# Screening crystals of two elements by density

The target is a density of 6.51 g/cm³, with a tolerance of 0.40 g/cm³. There are 12 crystals of two elements to choose from. Each density comes from a MACE-MPA-0 calculation in MACE.

Below is the mean atomic mass of each candidate, known before the search.

```
candidate             mean atomic mass (u)
TaNi2 (I4/mmm)                        99.4
Si11Ge (Cm)                           31.8
ZrSi (Pnma)                           59.7
CuPt3 (P4/mmm)                       162.2
NbB (Cmcm)                            51.9
La2O3 (P-3m1)                         65.2
TaV (Cmmm)                           115.9
GdZn (CsCl type)                     111.3
NbW (Cmmm)                           138.4
CaMg (R-3m)                           32.2
NbAu (P4/nmm)                        144.9
Al2Au (antifluorite)                  83.6
```

Among crystals of two elements, a higher mean atomic mass usually goes with a higher density. The search uses this to pick the next candidate. The search starts with CaMg. The result is 1.63 g/cm³. The value is too low. The next crystal, Al2Au, has a higher mean atomic mass of 83.6 u. The result is 7.49 g/cm³. A straight line through the last two results puts the target at a mean atomic mass of about 75.0 u. Of the crystals left, La2O3 comes nearest, with 65.2 u. It gives 6.55 g/cm³. This crystal reaches 6.51 g/cm³ within the tolerance. The search stops here.